**Biaxial strain in the (11-20) plane and the electronic permittivity of CaZnO2 (P3m1)**

For CaZnO2 (P3m1), we look for the biaxial strain in the (11-20) plane at which the electronic permittivity equals 4.212 within a tolerance of 0.008. The answer is found by running LDA calculations in VASP 6.6.1 at several settings. Because runs are possible only at -4.5, -3, -1.5 and 0 %, any setting outside this list lies beyond what the data set can address.

A first calculation at 0 % returns 4.174. The search began at one end of the settings, where the result turned out too low. Only one direction was left open after that, and the following run, at -1.5 %, gave 4.196. A straight line through the last two runs reaches the target at about -2.6 %. The nearest available setting is -3 %, and the run there gives 4.234. Between the neighbouring settings -3 % and -1.5 % the result passes the target of 4.212, but neither of them lands within the tolerance, and no setting satisfies the search. The nearest result belongs to -1.5 %, with 4.196. Interpolating linearly between the two gives an estimate of about -2.1 %.